### Finding the share of Sn replaced by Sr at which SnTe (rock salt) reaches a target band gap

The aim of this numerical experiment is to find the share of Sn replaced by Sr at which the band gap of SnTe (rock salt) reaches 0.650 eV, within 0.070 eV, using PBEsol calculations in CP2K 2026.2. Within the present set of calculations, the setting can take only the values 0, 50, 75 and 100 %, and values in between are not accessible.

At 50 %, the starting point of the search, the result is 0.350 eV.

This value is too low, and since a single run does not show which way to go, a second run is made at 75 %. It gives 0.644 eV.

This lies within the tolerance around the target of 0.650 eV, so the search ends here after two runs.